**Tuning the density of FeNi3B2 (Fmm2) through the biaxial strain in the (100) plane**

Which biaxial strain in the (100) plane brings the density of FeNi3B2 (Fmm2) to 7.84 g/cm³, give or take 0.01 g/cm³? Runs with PET-OMat-S in UPET settle it. The available runs cover -0.75, 0, +0.75 and +1.5 % and nothing in between.

We start at 0 % and obtain 7.97 g/cm³. It is known that stretching a crystal usually lowers its density. With the current value too high, the search moves to +1.5 % and obtains 7.84 g/cm³. At +1.5 %, with 7.84 g/cm³, the target of 7.84 g/cm³ is met. The search took two runs.